# Searching point defects in crystals that contain arsenic for a target change in volume per atom

Which of 11 point defects in crystals that contain arsenic has a change in volume per atom of 2.34 %, within 0.10 %? We calculate the change in volume per atom for one candidate at a time, with PBE in CP2K 2026.2. Earlier calculations supply one number per candidate: its distance to the site's neighbours. The table gives these numbers.

\begin{tabular}{lrrr}
\hline
candidate & crystal structure & defect & mean distance to neighbours (Å) \\
\hline
In4SbAs3 & Amm2 & 8.33\% Sn & 2.8436 \\
In3AsPN & P3m1 & S-doped, cell of 24 atoms & 2.7428 \\
VBi2AsO8 & I-4 & Cd-doped, cell of 24 atoms & 2.4642 \\
RuAs2 & Pnnm & Se-doped, cell of 24 atoms & 2.5204 \\
Al3As2P & I-4m2 & Sn-doped, cell of 30 atoms & 2.6744 \\
BaAgAs & P6\_3/mmc & Mg-doped, cell of 24 atoms & 2.6732 \\
Al2SbAs & P-4m2 & Te-doped, cell of 32 atoms & 2.7817 \\
BAs & zinc blende & Ge-doped, cell of 32 atoms & 2.0951 \\
Al3Ga2As3P2 & Cm & 16.7\% Si & 2.4055 \\
In2SbAs & R3m & 25\% Se & 2.8044 \\
Ga3Sb2As & P3m1 & Ge-doped, cell of 24 atoms & 2.7221 \\
\hline
\end{tabular}

For point defects in crystals that contain arsenic, earlier results point one way. When the distance to the site's neighbours is larger, the change in volume per atom is mostly larger too. That helps decide which candidate to try.

1. For Al3Ga2As3P2 with 16.7% Si, the first candidate, the change in volume per atom is -0.07 %.
2. The result is below the target. We turn to a crystal with a larger distance to the site's neighbours: S-doped In3AsPN, at 2.7428 Å. Its result is 4.65 %.
3. A linear estimate puts the ideal distance to the site's neighbours at about 2.5777 Å. Among those left, Se-doped RuAs2 is nearest with 2.5204 Å. It gives 0.50 %.
4. Fitting a straight line to the last two results gives a distance to the site's neighbours of about 2.6190 Å. So Mg-doped BaAgAs is next, at 2.6732 Å. Its result is 0.69 %.
5. That falls short. Next is Ge-doped Ga3Sb2As, whose distance to the site's neighbours is larger at 2.7221 Å. The calculation yields 1.03 %.

The search ends here without a match. Going by the results so far and the rule behind the search, the wanted crystal should have a distance to the site's neighbours between 2.7221 Å and 2.7428 Å. None of the untried candidates falls in that range. The closest result came from Ge-doped Ga3Sb2As, at 1.03 %.